We seek, among 12 crystals that contain niobium, one whose formation energy is -0.592 eV/atom within 0.050 eV/atom, calculating the formation energy of one candidate at a time with PET-OMAD-S in UPET 0.3.1.

Values of volume per atom from earlier calculations are as follows.

\begin{tabular}{lrr}
\hline
candidate & structure & volume per atom (Å³) \\
\hline
Hf2TiNb3N6 & P3m1 & 10.60 \\
HfNbSi4 & F222 & 15.06 \\
TiTaNbRu3 & Amm2 & 15.03 \\
Ti3Ta2Nb2N7 & R3m & 9.99 \\
Hf3Nb3C4 & P3m1 & 14.03 \\
TaNbAl2 & I4/mmm & 16.37 \\
HfNb4N5 & I4/m & 10.76 \\
Li2Nb3TeS6 & Amm2 & 19.19 \\
TaNbAl6 & C2/m & 15.62 \\
HfNbCN & P-6m2 & 13.26 \\
Ta2NbC3 & C2/m & 10.97 \\
Ta3Nb5N8 & Pm & 10.44 \\
\hline
\end{tabular}

For crystals that contain niobium, earlier results indicate that volume per atom and formation energy mostly rise together: a larger volume per atom usually means a higher formation energy. The next candidate is picked on this basis.

Starting with Hf2TiNb3N6, the formation energy comes out as -1.559 eV/atom. Since the last result is too low, the next candidate has a larger volume per atom: TaNbAl2, at 16.37 Å³, giving -0.247 eV/atom. Linear estimate from the last two results: volume per atom about 14.85 Å³. Closest remaining candidate: TiTaNbRu3, at 15.03 Å³. Result: -0.406 eV/atom. The last two results, joined by a straight line, place the target near a volume per atom of 13.46 Å³. HfNbCN, with 13.26 Å³, comes nearest and gives -0.999 eV/atom. Estimate (straight line, last two results): volume per atom of 14.47 Å³. Remaining candidate closest to it: Hf3Nb3C4, 14.03 Å³. Result: -0.602 eV/atom. The target is -0.592 eV/atom, and this crystal meets it. Total: five runs.